Finding the biaxial strain in the (001) plane at which MnS2 (Pnnm) has a desired density

This study addressed the biaxial strain in the (001) plane required for a density of 4.444 g/cm³ in MnS2 (Pnnm), within 0.020 g/cm³. The density was calculated with PBE using VASP. Only the settings 0, +1.5, +3 and +4.5 % were available for the calculations.

The first run, at 0 %, gave 4.649 g/cm³.
Because stretching a crystal usually lowers its density and the last result was too high, the search proceeded to +3 %. This run gave 4.436 g/cm³.
This value fell within the tolerance, so the search was concluded after two runs.
From interpolation between the runs, the exact target of 4.444 g/cm³ was estimated at about +2.89 %.